### Selecting from crystals of space group Fm-3m by net spin moment per atom

Which of 11 crystals of space group Fm-3m has a net spin moment per atom of 0.235 μB, within 0.040 μB? We calculate the net spin moment per atom for one candidate at a time, with WC in SIESTA 5.4.2. The geometries are those relaxed with PBEsol, not with the method used for the values. We already know the density of states near the Fermi level of every candidate from earlier calculations. Here they are.

| candidate | DOS within 0.2 eV of the Fermi level (states/eV per atom) |
|---|---|
| CoNi6Pt | 1.5 |
| MnNi6Pt | 1.1 |
| K2MoCl6 | 0.5 |
| Rb2OsBr6 | 0.5 |
| La2AlFeO6 | 0.6 |
| TaRuSn2O6 | 0.4 |
| Ca2CuWO6 | 0.4 |
| Fe3Si | 0.7 |
| Ba2CuWO6 | 0.4 |
| Sr2CuWO6 | 0.4 |
| La2AlRuO6 | 0.4 |

For crystals of space group Fm-3m, earlier results link the two properties: when the density of states near the Fermi level is higher, the net spin moment per atom is mostly larger. We choose candidates with this in mind.

The first candidate is CoNi6Pt. Its net spin moment per atom comes out as 0.739 μB.

We need a lower value, so we move to a lower density of states near the Fermi level. MnNi6Pt has 1.1 states/eV per atom and gives 0.928 μB.

Here the guide does not hold. MnNi6Pt moves away from the target, so the density of states near the Fermi level is not the whole story. We go on. We need a lower value, so we move to a lower density of states near the Fermi level. K2MoCl6 has 0.5 states/eV per atom and gives 0.222 μB.

This is the crystal we are looking for, so the search ends.